Candidate crystals of space group C222_1 for a prescribed band gap

Which of 10 crystals of space group C222_1 has a band gap of 6.251 eV, within 0.200 eV? Calculations with r2SCAN in the unnamed plane-wave code are run for one candidate at a time.

For each candidate, earlier calculations provide the mean nearest-neighbour distance. They are summarised below.

| candidate | mean nearest-neighbour distance (Å) |
|---|---|
| AlB2Sb3 | 2.3589 |
| NaLiGa2Se4 | 2.4651 |
| SiS2 | 2.1310 |
| TiO2 | 1.8067 |
| AlGaInSb2P | 2.5661 |
| CO2 | 1.3793 |
| AlIn2Sb3 | 2.7326 |
| BaSrSi4 | 2.7090 |
| SiGeO4 | 1.6400 |
| AlGa2Sb3 | 2.6592 |

In crystals of space group C222_1, the band gap and the mean nearest-neighbour distance have mostly varied in opposite directions in earlier results. The search relies on this tendency when choosing candidates.

1. The first candidate is BaSrSi4. Its band gap comes out as 0.000 eV.
2. The value falls short of the target, so the search moves to a smaller mean nearest-neighbour distance. The next candidate, SiGeO4, has 1.6400 Å. It yields 5.196 eV.
3. A straight line through the last two results puts the target at a mean nearest-neighbour distance of about 1.4229 Å. Of the remaining candidates, CO2 comes nearest, with 1.3793 Å. It gives 7.824 eV.

The search ends without a match. The results so far and the rule that guided the search put the mean nearest-neighbour distance of the wanted crystal between 1.3793 Å and 1.6400 Å. None of the untried candidates falls in that range. The closest result was that of SiGeO4, at 5.196 eV.